### Crystals of three elements screened by density

This search goes through 10 crystals of three elements to find a density of 5.20 g/cm³, within 0.10 g/cm³. One candidate is calculated at a time, using r2SCAN+rVV10 in VASP 6.6.1.

The mean atomic mass of every candidate is known beforehand:

```
candidate         structure  mean atomic mass (u)
Pb3SO6                 Cmcm                  75.0
Ag2PdSn                  Pm                 110.2
AlGa2P3                P3m1                  43.2
LiNbS3                 P4mm                  39.2
HfSnS4                P-3m1                  70.9
KNiF3      cubic perovskite                  31.0
Sn8TeO7                  Cm                  74.3
PbICl                  Pnma                 123.2
GeSnS4                P-3m1                  53.3
Zr2CS2               I4/mmm                  51.7
```

For crystals of three elements, earlier results show that the density is mostly higher where the mean atomic mass is higher. This helps in choosing which candidate to try. The first calculation, for Pb3SO6, gives 7.21 g/cm³. The result is above the target. A crystal with a lower mean atomic mass is next, Zr2CS2 at 51.7 u, and it gives 4.12 g/cm³. By a linear estimate from the last two results, the target lies near a mean atomic mass of 59.8 u. The closest candidate left is GeSnS4 (53.3 u). It gives 4.13 g/cm³. The value lies below the target, so the next candidate needs a higher mean atomic mass. HfSnS4, with 70.9 u, gives 5.20 g/cm³. This crystal is the one that was looked for, and the search ends after four runs.